The search covers 8 crystals of four elements, with the goal of a Young's modulus of 78.7 GPa within 10.0 GPa. One candidate at a time is calculated with PET-MAD-S 1.6, run in UPET 0.3.1. Earlier calculations provide the mean nearest-neighbour distance for every candidate. These values are collected in the following table.

```
candidate	structure	mean nearest-neighbour distance (Å)
Zr2HfCN2	Imm2	2.2904
Ga6Sb4AsP	Cm	2.4895
CsCdIF2	Pmmm	2.6241
TiTa2CN2	Amm2	2.0590
HfW2SnTe8	C2/m	2.7900
InBPN	R3m	1.8129
BaNaGaF6	P312	2.0201
Al3InSb2P2	Cm	2.4768
```

Among crystals of four elements, a larger mean nearest-neighbour distance has mostly gone together with a lower Young's modulus in earlier results, and the search uses this as a guide.

For TiTa2CN2, the first candidate, the result is 394.1 GPa. As the result exceeds the target, we turn to a crystal with a larger mean nearest-neighbour distance, namely HfW2SnTe8 (2.7900 Å), which yields 40.2 GPa. A straight line through the last two results puts the target at a mean nearest-neighbour distance of about 2.7105 Å. Of the crystals left, CsCdIF2 comes nearest (2.6241 Å), and it gives 37.3 GPa. Against the rule of thumb, CsCdIF2 gave a value further from the target. The mean nearest-neighbour distance alone does not decide the outcome, and the search goes on. As the result falls short of the target, we turn to a crystal with a smaller mean nearest-neighbour distance, namely Ga6Sb4AsP (2.4895 Å), which yields 86.2 GPa. This is the crystal the search was looking for, so no further candidates need to be checked.